Which of 11 films with (11-20) faces has an ionisation energy of 5.343 eV, within 0.080 eV? We calculate the ionisation energy one candidate at a time with PBEsol in the unnamed code.

For each candidate, the table gives the band gap known from earlier calculations.

```
candidate         crystal structure             film  band gap (eV)
Be2CdHgS4(11-20)               P3m1            7.5 Å           1.83
ZrZnN2(11-20)                  P3m1            8.2 Å           2.12
GaIn2Sb3(11-20)                P3m1            4.5 Å           1.03
Li2HCl(11-20)                  R-3m           11.6 Å           3.59
InF3(11-20)                    R-3c            8.1 Å           3.12
In4As2PN(11-20)                 R3m            4.1 Å           1.55
AlBiO3(11-20)                   R-3            7.6 Å           2.59
ZnHgSeS(11-20)                 P3m1            4.0 Å           2.01
MgCN2(11-20)               P6_3/mmc            8.1 Å           3.11
GeSn(11-20)                    P3m1  8.6 Å, H-capped           0.51
ZnBeS2(11-20)                   R3m            3.6 Å           3.74
```

To choose candidates, we use a trend from earlier results: among films with (11-20) faces, a larger band gap mostly comes with a higher ionisation energy. A first calculation for GeSn(11-20) yields 4.462 eV. The value lies below the target, so the next candidate has a larger band gap: GaIn2Sb3(11-20) at 1.03 eV, giving 4.840 eV. A straight line through the last two results places the target at a band gap of about 1.72 eV. Among the remaining candidates, Be2CdHgS4(11-20) comes nearest, with 1.83 eV, and gives 5.856 eV. Fitting a straight line to the last two results places the target at a band gap of about 1.43 eV. In4As2PN(11-20), at 1.55 eV, is the closest of those left, and its result is 5.368 eV. With this the target 5.343 eV is reached, and this crystal is our answer. The search uses four runs.